For PbS (rock salt), we look for the pressure that gives a mean nearest-neighbour distance of 2.9055 Å within 0.0030 Å, using PBEsol calculations in Quantum ESPRESSO. Runs are possible only at 0, 1.5, 3 and 4.5 GPa, and the search therefore stays within this set.

We begin with a run at 0 GPa. It gives 2.9489 Å. So far the value is too high. We know that pressure usually brings the atoms closer together. The next run therefore uses 1.5 GPa and returns 2.9261 Å.

From a linear estimate through the last two points, the target lies at about 2.9 GPa. At the nearest setting, 3 GPa, we find 2.9036 Å. With this result inside the tolerance around the target of 2.9055 Å, the search concludes after three runs.